The aim was to find, among 11 crystals that contain selenium, one whose bulk modulus is 77 GPa to within 2 GPa. I used PET-OMAD-S+D3(BJ) in UPET and calculated one candidate at a time.

The table below lists the volume per atom of each candidate, taken from earlier calculations.

| candidate | structure | volume per atom (Å³) |
|---|---|---|
| Al3GaTeSe3 | Cm | 24.5 |
| Cd2SeS | P-4m2 | 25.6 |
| Zn4Te3Se | Pmm2 | 25.6 |
| WMoSe2S2 | Pm | 17.6 |
| W2Mo2TeSe6S | P3m1 | 18.9 |
| Be3CdSe3S | R3m | 18.2 |
| Al4TeSeS2 | P3m1 | 23.0 |
| ZnIn2Se4 | Aem2 | 25.1 |
| ScSbTe2Se | P2_1/m | 27.0 |
| MgZn2SeS2 | I-4m2 | 20.7 |
| LiInCd2Se4 | I-42m | 25.9 |

I relied on a trend seen in earlier results for crystals that contain selenium: where the volume per atom is larger, the bulk modulus mostly falls.

A first run for LiInCd2Se4 gives 45 GPa.

That is too low, so I turned next to a crystal with a smaller volume per atom: W2Mo2TeSe6S, whose volume per atom is 18.9 Å³. It gives 74 GPa.

A straight line through the last two results puts the target at a volume per atom of about 18.2 Å³. Of the remaining candidates, Be3CdSe3S comes nearest, at 18.2 Å³. It gives 77 GPa.

This is the crystal sought, with a value that matches 77 GPa within the tolerance.